### Search over pressure for a chosen lattice parameter c of Si6GeSn (P-42m)

The task is to find the pressure at which the lattice parameter c of Si6GeSn (P-42m) reaches 5.549 Å, within 0.006 Å. Each run is a PBEsol calculation in GPAW 26.7.0. Runs are available only at the following settings: 0, 1.5, 3 and 6 GPa.

A first calculation at 0 GPa gives 5.607 Å.

The current value is too high. Since pressure usually shortens the lattice parameters, the next run uses 1.5 GPa, which gives 5.575 Å.

The linear estimate from the last two runs is about 2.7 GPa. The run at 3 GPa, the closest available setting, gives 5.545 Å.

This value is close enough to the target, and the search stops here.